To find the crystal among 12 films that contain oxygen whose work function is 5.074 eV, within 0.100 eV, the candidates were calculated one by one with VASP 6.6.1 at the PBEsol level. Earlier calculations provide the mean nearest-neighbour distance of all the candidates, and these values are collected in the following table.

```
candidate      crystal structure                     film  mean nearest-neighbour distance (Å)
BaSrCuO3(010)               Imm2                    4.0 Å                                2.089
TaNbW2O8(010)               Cmm2                    7.0 Å                                1.942
NaCoO2(010)                 Pmmn                    6.5 Å                                1.989
Cr2SO3(100)                    –    9 Å, S at the surface                                1.891
Mg3Ni2O5(001)                  –  10 Å, Ni at the surface                                2.065
RuGeO4(010)                 Cmmm                    9.5 Å                                1.892
HfSiO(100)                P4/nmm                    8.2 Å                                2.220
RuO2(100)                      –   11 Å, O at the surface                                1.917
IrO2(100)                 rutile                    4.5 Å                                1.950
ZnO(110)               rock salt                   10.6 Å                                2.072
TiVO4(010)                  Cmmm                    6.5 Å                                1.836
HfWO4(010)                  Cmmm                   13.9 Å                                1.994
```

Earlier results for films that contain oxygen show that those with a larger mean nearest-neighbour distance mostly have a smaller work function, and this trend was used to guide the choice of candidates.

The search begins with RuO2(100), for which the calculation gives 5.688 eV. The value is above the target, so the search moves to a candidate with a larger mean nearest-neighbour distance. This is NaCoO2(010), whose mean nearest-neighbour distance is 1.989 Å, and it gives 3.790 eV. Drawing a straight line through the last two results, the target would be reached at a mean nearest-neighbour distance of about 1.940 Å, so the nearest remaining candidate, TaNbW2O8(010) (1.942 Å), was calculated next and gives 5.038 eV. Since this result lies within the tolerance, this crystal is the one being looked for, and the search was complete after three runs.